Using CP2K with rev-vdW-DF2, we determine the biaxial strain in the (0001) plane at which the effective hole mass of PtSnS4 (P3m1) comes to 1.017 mₑ, allowing a tolerance of 0.006 mₑ. Runs are limited to -3, -2, -1 and 0 %, and no intermediate settings are available.

A first calculation is made at -3 % and gives 1.227 mₑ. A value that is too high at the outermost setting leaves only one direction for the search. The next run therefore used -2 %, and the value obtained was 1.128 mₑ.

Drawing a straight line through the two most recent points gives about -0.9 % for the target. The closest setting we can use is -1 %, and it yields 1.034 mₑ. The direction was correct, but the step was not large enough, so a run at 0 % follows. It yields 1.020 mₑ. This lies within the tolerance, and the search is complete after four runs in total.